The question is which of 13 crystals of 5 elements reaches a minimum direct gap of 3.52 eV within 0.10 eV. Each candidate gets its own LDA calculation in GPAW 26.7.0. The crystal structures were relaxed beforehand with r2SCAN, not with the method used here. For each candidate the table gives the known mean atomic mass.

\begin{tabular}{lrr}
\hline
candidate & structure & mean atomic mass (u) \\
\hline
ZnCuAgSiS4 & I-4 & 49.1 \\
Mg2Cd2TeSeS2 & Amm2 & 68.0 \\
Ta2NbTl3B2O12 & Amm2 & 64.1 \\
Zn3CdTeSeS2 & Cm & 72.4 \\
LaYScAlO6 & R3 & 39.6 \\
CsKSnH6O6 & R3 & 26.2 \\
LuYTaNbO8 & P2 & 55.5 \\
KBaTiNbO6 & F-43m & 41.3 \\
LuScAlInO6 & R3 & 45.8 \\
AlInHgTe2S2 & C2 & 94.5 \\
Al4Cu2AsPSe4 & C222 & 54.7 \\
GaInH6N2F6 & Cm & 20.8 \\
BaSrHfTiO6 & Pmmm & 54.7 \\
\hline
\end{tabular}

For crystals of 5 elements, earlier results suggest that the minimum direct gap is mostly smaller when the mean atomic mass is higher. I pick the next candidate with this in mind. Starting with KBaTiNbO6, I obtain a minimum direct gap of 1.56 eV. To bring the value up I go to a lower mean atomic mass: GaInH6N2F6 at 20.8 u gives 4.75 eV. Drawing a straight line through the two most recent results, the target corresponds to a mean atomic mass of roughly 28.7 u. Of the candidates left, CsKSnH6O6 (26.2 u) is nearest, and its result is 3.53 eV. So this is the one, found after three runs.